**Matching a wanted density of states near the Fermi level within crystals that contain tantalum**

We are looking among 12 crystals that contain tantalum for one with a density of states near the Fermi level of 0.27 states/eV per atom, give or take 0.02 states/eV per atom. Each candidate is calculated separately with r2SCAN+SOC in the unnamed plane-wave code. Structure relaxation was done first, with r2SCAN, and the values here build on those structures.

Here is the mean atomic mass of every candidate, which we know beforehand.

```json
[
  {"candidate": "Ta2F", "structure": "Fmmm", "mean atomic mass (u)": 126.97},
  {"candidate": "Ta5W4Mo", "structure": "P4/mmm", "mean atomic mass (u)": 173.61},
  {"candidate": "TaNb3P4", "structure": "R-3m", "mean atomic mass (u)": 72.95},
  {"candidate": "TaNbC2", "structure": "P-6m2", "mean atomic mass (u)": 74.47},
  {"candidate": "Ta2Nb3N5", "structure": "C2/m", "mean atomic mass (u)": 71.07},
  {"candidate": "Ta2SiC", "structure": "Pmc2_1", "mean atomic mass (u)": 100.50},
  {"candidate": "TaNb3N4", "structure": "R-3m", "mean atomic mass (u)": 64.46},
  {"candidate": "Ta8Au", "structure": "I4/mmm", "mean atomic mass (u)": 182.73},
  {"candidate": "Ta2AlC", "structure": "P6_3/mmc", "mean atomic mass (u)": 100.22},
  {"candidate": "TaWAs2", "structure": "Pmm2", "mean atomic mass (u)": 128.66},
  {"candidate": "TaSi3C4", "structure": "Cm", "mean atomic mass (u)": 39.16},
  {"candidate": "TaMo", "structure": "Cmmm", "mean atomic mass (u)": 138.45}
]
```

We can use what is known for crystals that contain tantalum. In earlier results, those with a higher mean atomic mass mostly had a higher density of states near the Fermi level, so that is how we pick.

We start with Ta2Nb3N5: 0.34 states/eV per atom. Above the target, so a lower mean atomic mass is next: TaNb3N4 with 64.46 u. Result: 0.44 states/eV per atom. The result for TaNb3N4 moved away from the target, against the rule of thumb, so mean atomic mass is not all that counts. We continue. Since that is too high, we choose TaSi3C4, with a lower mean atomic mass of 39.16 u, and obtain 0.28 states/eV per atom. The search stops with this crystal, since it is the one we were looking for.